Among 10 crystals of space group P3m1 that contain nitrogen, the aim is to find one with a band gap of 0.986 eV, within 0.060 eV. The band gap is calculated with revPBE in PySCF, one candidate at a time. The geometries used here come from an earlier relaxation with PBE. For each candidate the mean atomic mass is known in advance, as listed below.

\begin{tabular}{lr}
\hline
candidate & mean atomic mass (u) \\
\hline
ScGaInN3 & 45 \\
YScGaN3 & 41 \\
Al2InBN4 & 29 \\
GaInAsN & 68 \\
AlGaSbN & 58 \\
YAl2InN4 & 39 \\
AlGaPN & 35 \\
Ga2PN & 46 \\
ScAl2InN4 & 34 \\
AlGaAsN & 46 \\
\hline
\end{tabular}

Among crystals of space group P3m1 that contain nitrogen, a higher mean atomic mass mostly goes with a smaller value of the band gap, according to earlier results. The search uses this relation.

The first candidate is Ga2PN. Its band gap comes out as 0.000 eV.

The value falls short of the target, so the search moves to a lower mean atomic mass. The next candidate, ScAl2InN4, has 34 u. It yields 1.707 eV.

The last two results define a straight line that meets the target at a mean atomic mass near 39 u. The candidate YAl2InN4, with 39 u, comes closest. The calculation gives 1.489 eV.

The result is above the target. Moving to a higher mean atomic mass leads to ScGaInN3, whose mean atomic mass is 45 u. The calculation gives 0.980 eV.

This crystal meets the target of 0.986 eV within the tolerance. Four runs were needed in total.